Our target is a band gap of 3.87 eV, within 0.10 eV, among 10 crystals that contain tin. Candidates are calculated one at a time with MS2 in GPAW. Structural relaxation was carried out separately, with PBEsol, ahead of these calculations. For guidance we list the known mean atomic mass of each candidate:

```
candidate          mean atomic mass (u)
AlCo3SnS2 (R-3m)                   55.2
Si2GeSnC2 (Cm)                     45.3
SnSiO4 (I4_1md)                    35.1
Si2Sn (P6/mmm)                     58.3
NiAuPdSn (P3m1)                   120.2
Ba2TiSnO6 (Fm-3m)                  53.7
Si3SnO8 (C2/m)                     27.6
Si3GeSnC3 (Pm)                     39.0
Ge2SnSe3 (Immm)                    83.5
HfSnO4 (P-4m2)                     60.2
```

Earlier work on crystals that contain tin shows that their mean atomic mass and band gap mostly move in opposite directions: a higher mean atomic mass tends to mean a smaller band gap. This informs our choice.

The first candidate is Si3GeSnC3, with a band gap of 0.00 eV.

To bring the result up, we pick a crystal with a lower mean atomic mass, namely Si3SnO8 (27.6 u), and obtain 3.90 eV.

The result falls within the tolerance, so this is the crystal the search was after.